We determine the share of S replaced by Se at which GaAg2BS4 (I-4) attains a formation energy of -0.46 eV/atom to within 0.01 eV/atom, using r2SCAN in the unnamed plane-wave code. Only the settings 0, 25, 50, 75 and 100 % are admissible for the calculations.

Starting from 50 %, the calculation gives -0.42 eV/atom.
Too high, but a single point leaves the direction open, so a second run follows at 25 %. It yields -0.46 eV/atom.
The result is close enough to the target of -0.46 eV/atom, so no further runs are needed.